Exercise: choosing among crystals of space group Pm by minimum direct gap

Find, among 10 crystals of space group Pm, one with a minimum direct gap of 1.19 eV within 0.10 eV. Each candidate is calculated in turn with HSE06 in VASP. The geometries come from an earlier relaxation with another method, PBE. Known beforehand is the mean atomic mass of every candidate:

```
candidate     mean atomic mass (u)
Al2In2SbAs2P                    73
Al8As7P                         48
Ta2NbVO10                       48
Ga3AlAs4                        67
YAl2BN4                         26
Sc3GaN4                         33
Ga8As7P                         70
GaIn5P6                         69
In8As7P                         92
CdHg5S6                        109
```

Use the trend found earlier for crystals of space group Pm: a higher mean atomic mass mostly means a smaller minimum direct gap.

The first candidate is Al2In2SbAs2P, with a minimum direct gap of 1.03 eV. The result is below the target, so we move to a lower mean atomic mass and take GaIn5P6, at 69 u. Result: 1.33 eV. The result is above the target, so we move to a higher mean atomic mass and take Ga8As7P, at 70 u. Result: 1.19 eV. The search ends here: this crystal is the one sought, after three runs.